Band gap of Mg5ZnO6 (P31m) as a function of biaxial strain in the (10-10) plane

This search uses PBEsol in SIESTA to find out at which biaxial strain in the (10-10) plane the band gap of Mg5ZnO6 (P31m) comes to 2.76 eV, within 0.01 eV. The structures used here had been relaxed beforehand with a different method, r2SCAN. For this, the options are 0, +1, +2 and +3 %, with nothing outside that list.

We start at 0 %, which gives 2.94 eV. Run one used an extreme setting, and its value was too high. That leaves settings on one side only, and +1 % comes next, giving 2.92 eV.

The result moved toward the target without reaching it, so +2 % comes next. It gives 2.87 eV. Right direction, but still short of the target. The next run is further along, at +3 %, and gives 2.76 eV. That falls within tolerance, which finishes the search in four runs.